**The uniaxial stress of Zn4SiGe3N8 (P1) as a function of strain along [010] under uniaxial stress: work so far**

For Zn4SiGe3N8 (P1), the task is to tune the strain along [010] under uniaxial stress until the uniaxial stress is 2.24 GPa, within 0.40 GPa. Each setting is calculated with PBE in the unnamed plane-wave code. The setup allows runs at -2.4, -1.2, +1.2 and +2.4 % only, and nothing in between.

Our first calculation was done at +2.4 %. It gives 4.42 GPa.

Our current value was too high. Physics helps here: more stretching needs more tensile stress. That fixes the side of the next setting, -1.2 %, and the run there gave -2.21 GPa.

The last two runs define a straight line that crosses the target at about +1.2 %. At +1.2 %, the closest setting we can use, the result is 2.22 GPa.

This result is inside the tolerance, so the search is complete.

The runs described so far are summarised below, in the order in which we made them.

| strain (%) | uniaxial stress (GPa) |
|---|---|
| 2.4 | 4.42 |
| -1.2 | -2.21 |
| 1.2 | 2.22 |